The task is to find a biaxial strain in the (0001) plane for TaNbW5Mo (R3m). At that biaxial strain in the (0001) plane, the in-plane stress should be 7.029 GPa, within 0.700 GPa. Calculations with r2SCAN in VASP answer this. The settings at which a calculation may be performed are restricted to -1.6, -0.8, +0.8 and +1.6 %.

A first calculation at +0.8 % gives 3.570 GPa. So far the result was too low. It is known that more stretching needs more tensile stress. That pointed to +1.6 % as the next setting. The run gave 7.098 GPa. The value is close enough to the target. No further runs are needed.